We want the biaxial strain in the (001) plane at which GeO2 (rutile) has a band gap of 1.012 eV, with a tolerance of 0.006 eV. Each run is an LDA calculation in ABINIT. The structures used here are not relaxed with the same method. They were relaxed earlier with PBE. Runs can be done at 0, +0.75, +1.5 and +2.25 %, and at no other setting.

At 0 %, the first run gives 1.108 eV.
The result of the first run, made at the edge of the range of settings, was above the target. This leaves settings on one side only. Of these, +1.5 % is run next, with the result 1.015 eV.
The result meets the target of 1.012 eV within the tolerance. The search stops here.